The aim is to find the share of As replaced by P that gives GaAlAs2 (Cm) a lattice parameter a of 17.313 Å, within 0.040 Å. This is worked out with a series of calculations using PBEsol in VASP 6.6.1. The choice is limited to the settings that can actually be calculated, namely 0, 33.3, 66.7, 83.3 and 100 %.

The search opens at 0 %, with a result of 17.450 Å.

The opening run sat at one end of the range of settings, and its value was too high. With only one direction left to explore, we move to 66.7 %, which produces 17.010 Å.

A straight line through the last two runs reaches the target at about 21 %. The nearest available setting is 33.3 %, which gives 17.226 Å.

The search ends without a match. Settings 0 % and 33.3 % sit next to each other and bracket the target of 17.313 Å, but both results miss it by more than the tolerance. Of the two, 33.3 % comes closer, with 17.226 Å. Drawing a straight line between them puts the target at roughly 20 %.